## Finding a set ionisation energy among films that contain scandium

Task: among 11 films that contain scandium, find one with an ionisation energy of 7.0 eV, within 0.1 eV. Method: PBEsol. Program: Quantum ESPRESSO. One candidate per run.

Known values of band gap from earlier calculations are given in the table for each candidate.

<table>
<tr><th>candidate</th><th>crystal structure</th><th>film</th><th>band gap (eV)</th></tr>
<tr><td>ScAlIn2N4(110)</td><td>–</td><td>9 Å, Al at the surface</td><td>0.2</td></tr>
<tr><td>Sc3InN4(010)</td><td>C2/m</td><td>8.0 Å</td><td>0.4</td></tr>
<tr><td>ScAlInN3(11-20)</td><td>P3m1</td><td>9.4 Å</td><td>0.4</td></tr>
<tr><td>Sc2TaNbO8(001)</td><td>Immm</td><td>10.3 Å</td><td>2.0</td></tr>
<tr><td>Sc2SeSO(11-20)</td><td>P6_3mc</td><td>3.6 Å</td><td>1.9</td></tr>
<tr><td>Y2ScInN4(11-20)</td><td>R3m</td><td>5.0 Å</td><td>0.6</td></tr>
<tr><td>Sc2Si2O7(110)</td><td>C2/m</td><td>5.1 Å</td><td>3.7</td></tr>
<tr><td>Sc2AlGaN4(110)</td><td>P4/mmm</td><td>8.7 Å</td><td>0.5</td></tr>
<tr><td>Sc2AlN3(010)</td><td>C2/c</td><td>9.3 Å</td><td>0.8</td></tr>
<tr><td>YScN2(11-20)</td><td>–</td><td>8 Å, Sc at the surface</td><td>1.2</td></tr>
<tr><td>Sc2HfGeO7(010)</td><td>Cm</td><td>13.2 Å</td><td>3.9</td></tr>
</table>

Earlier results for films that contain scandium show a trend. Those with a larger band gap mostly have a higher ionisation energy. This guides the choice of candidates.

1. Start with Y2ScInN4(11-20). The run gives 3.6 eV.
2. Too low. So the next candidate has a larger band gap. This is Sc2Si2O7(110), at 3.7 eV. Result: 7.0 eV.

It meets the target of 7.0 eV within the tolerance. The search stops after two runs.